## Finding a crystal with a wanted shear modulus among crystals of space group P4/mmm

The aim is to find, among 11 crystals of space group P4/mmm, a crystal whose shear modulus is 68.40 GPa within 2.00 GPa. Each candidate is calculated in turn with SevenNet-l3i5 in SevenNet.

The table lists the mean nearest-neighbour distance for each candidate, taken from earlier calculations.

| candidate | mean nearest-neighbour distance (Å) |
|---|---|
| Zr2SnPbO6 | 2.274 |
| BaCaNb2O6 | 2.205 |
| BaSrTi2S6 | 2.598 |
| ZrTiSn2O6 | 2.169 |
| Cs2AgPBr6 | 2.876 |
| CsLiTa2O6 | 2.187 |
| Al8CoNi3 | 2.439 |
| Fe7Pd6Pt | 2.664 |
| Cu6AuSn | 2.686 |
| TaCo2Cu | 2.551 |
| CoWSi4 | 2.403 |

The choice rests on earlier results for crystals of space group P4/mmm, in which a larger mean nearest-neighbour distance mostly comes with a lower shear modulus. The first calculation, for CsLiTa2O6, gives 96.94 GPa. That lies above the target. Choosing a larger mean nearest-neighbour distance leads to CoWSi4, at 2.403 Å, which gives 42.07 GPa. A straight line through the last two results puts the target at a mean nearest-neighbour distance of about 2.299 Å. Of those left, Zr2SnPbO6 comes nearest (2.274 Å), and it gives 68.23 GPa. It is therefore the crystal that was sought, and no further candidates need checking.